**Lattice parameter c of Ba2NbBiO6 (P4/mmm) as a function of pressure**

The question is at which pressure the lattice parameter c of Ba2NbBiO6 (P4/mmm) reaches 8.42 Å, within 0.02 Å. I answered it with PW91 calculations in SIESTA. The settings available to me are 0, 4, 8, 12 and 16 GPa, and nothing in between.

Starting at 0 GPa, I got 8.67 Å. Right now the value is too high. Since pressure usually shortens the lattice parameters, I moved to 4 GPa. The value there is 8.57 Å. The last step helped, but not enough. 8 GPa, further along, gives 8.48 Å. From the last two runs, a linear estimate gives about 10.7 GPa. The closest available choice is 12 GPa. The result there is 8.41 Å. This one is within the tolerance. The search is finished.